At which pressure does the lattice parameter a of TiO2 (I4_1/amd) reach 3.7672 Å, within 0.0008 Å? You answer this with PBEsol calculations in VASP. Only the settings 0, 2, 4 and 6 GPa are available for runs.

The first run, at 0 GPa, gives 3.7733 Å. So far the result is too high. We know that pressure usually shortens the lattice parameters. This tells us which side to search, and the next run uses 4 GPa, which gives 3.7623 Å. A straight line through the last two runs reaches the target at about 2.2 GPa. The nearest available setting is 2 GPa, which gives 3.7676 Å. The value is within the tolerance, and the search ends after three runs.